At which strain along [010] under uniaxial stress does the volume per atom of ZrPtS4 (P2/m) come to 20.28 Å³, within 0.02 Å³? To answer this, MACE-MPA-0+D3(BJ) calculations are run in MACE 0.3.16 at several settings. Calculations are possible at -1.2, 0, +1.2 and +2.4 %. Settings in between these values are not covered.

The starting point is -1.2 %, and the result there is 20.18 Å³. The current result is too low. Since stretching a crystal usually gives it more volume, the next setting is chosen on the side that corrects this, which is +1.2 %. It gives 20.40 Å³.

A linear estimate from the last two results places the target near -0.1 %. The next run is therefore at 0 %, the closest setting available, and it gives 20.29 Å³. That is close enough to the target of 20.28 Å³, and the search stops after three runs.